### Selecting one of the crystals that contain scandium by effective electron mass

The aim was to find, among 11 crystals that contain scandium, one whose effective electron mass is 0.66 mₑ to within 0.04 mₑ. I used vdW-DF-cx in SIESTA and calculated one candidate at a time.

The following table shows, for every candidate, the band gap known from earlier calculations.

```
candidate   structure  band gap (eV)
YScIn2N4          R3m          1.070
Sc2GaInS6          R3          1.587
ScInH2F2          R3m          0.667
Sc2AlN3         I-4m2          2.066
YSc6InN8         Cmmm          0.390
Sc4AlInN6          Cm          0.750
Sc4GeTe7        P-3m1          0.398
ScGaCu2O4       P-3m1          1.006
Sc2GaInSe6         R3          1.058
ScAlN2           R-3m          0.778
Sc2HfGeO7          Cm          4.358
```

I relied on a trend seen in earlier results for crystals that contain scandium: where the band gap is larger, the effective electron mass is mostly larger as well.

My first calculation was for Sc2HfGeO7. The result is 1.57 mₑ.

Since the result is too high, the next candidate has a smaller band gap. I chose Sc2AlN3 (2.066 eV), which gives 0.64 mₑ.

I therefore take this crystal as the answer to the search, after two runs in total.